## Screen of films that contain mercury by band gap

For 8 films that contain mercury, the question is which one has a band gap of 1.57 eV, give or take 0.09 eV. The band gap of each candidate is calculated in turn with r2SCAN in VASP 6.6.1.

Earlier calculations give the mean nearest-neighbour distance for every candidate, as listed here.

| candidate | crystal structure | film | mean nearest-neighbour distance (Å) |
|---|---|---|---|
| Zn2HgTe3(11-20) | P3m1 | 4.4 Å | 2.61 |
| Cu2HgI4(101) | I-42m | 5.4 Å | 2.55 |
| CaHg(110) | CsCl type | 13.1 Å | 3.21 |
| KHg2(110) | Imma | 8.6 Å | 3.20 |
| ZnHgTeS(11-20) | P3m1 | 4.3 Å | 2.38 |
| Hg5TeSe4(100) | I-4m2 | 4.4 Å | 2.62 |
| HgPbS2(11-20) | R3m | 6.1 Å | 2.53 |
| CdHg2Te3(11-20) | P3m1 | 6.9 Å | 2.79 |

Earlier results for films that contain mercury show that those with a larger mean nearest-neighbour distance mostly have a smaller band gap. This guides the choice of candidates. A first calculation for KHg2(110) yields a band gap of 0.00 eV. With the result too low, Hg5TeSe4(100) follows, having a smaller mean nearest-neighbour distance of 2.62 Å. It gives 1.23 eV. The last two results, joined by a straight line, point to a mean nearest-neighbour distance near 2.46 Å. Next is HgPbS2(11-20), whose mean nearest-neighbour distance of 2.53 Å is the closest remaining. The result is 1.63 eV. With this result, the search has found its crystal.